Here the task is to find which pressure gives Al2Ga6Te3Se3S2 (Pm) a density of 4.99 g/cm³, within 0.03 g/cm³, and r2SCAN+D3(BJ) calculations in VASP 6.6.1 do the work. We're limited here, because the only settings available for a run are 0, 1.5, 3, 4.5 and 6 GPa.

The first run is at 0 GPa, and it comes out at 4.61 g/cm³. What we have so far is too low. Physics helps here: pressure raises the density. Following that, the next setting is 1.5 GPa, and it gives 4.83 g/cm³. Following a straight line through the last two results lands us near 2.6 GPa. Running at the closest setting, 3 GPa, we get 5.00 g/cm³. That is within the tolerance of the target, so the search stops here.

Here are all of those runs again, listed in the order we did them.

```
pressure (GPa)  density (g/cm³)
0                          4.61
1.5                        4.83
3                          5.00
```